### The density of Si2C3 (R3m) and the biaxial strain in the (11-20) plane that delivers it

At what biaxial strain in the (11-20) plane does the density of Si2C3 (R3m) reach 3.270 g/cm³, to within 0.008 g/cm³? Calculations with PBEsol in Quantum ESPRESSO answer the question. The calculations can only be run at a fixed set of settings, however: -3, -2, -1 and 0 %.

The opening run is made at 0 % and returns 3.162 g/cm³. Because stretching a crystal usually lowers its density, a value that is too low points towards -1 %. Running that setting yields 3.213 g/cm³.

The linear estimate from the two latest runs is about -2.1 %. Running at -2 %, the nearest possible setting, gives 3.265 g/cm³. The result is within the tolerance, so the search finishes after three runs.